### The volume per atom of crystals that contain fluorine and the search for a target value

Using PBE+U in VASP 6.6.1, we calculate the volume per atom of 10 crystals that contain fluorine one by one until a value of 13.7 Å³, within 0.2 Å³, is found.

For every candidate we already know the mean atomic mass, as given in the following table.

| candidate | structure | mean atomic mass (u) |
|---|---|---|
| LiAlNiF6 | P321 | 22.96 |
| KNi3F7 | Imma | 31.65 |
| Sr2Ca2Ni3F14 | P-62m | 33.21 |
| RbVFeF6 | Imma | 34.03 |
| V2Ni2O3F9 | C2 | 27.39 |
| Cs2TiFe3F12 | C2/m | 39.40 |
| NbCoF7 | P2_1/m | 31.65 |
| KMnFeF6 | C2/c | 29.32 |
| K2FeCoF7 | Imma | 29.63 |
| RbMnHgF6 | Imma | 50.55 |

Earlier results for crystals that contain fluorine show that those with a higher mean atomic mass mostly have a larger volume per atom. We use this to guide the choice among the candidates. The search opens with Cs2TiFe3F12, which gives 17.4 Å³. To bring the value down, the next candidate is V2Ni2O3F9, with a lower mean atomic mass, namely 27.39 u. Its result is 13.8 Å³. The result agrees with the target within the tolerance, so the search ends with this crystal.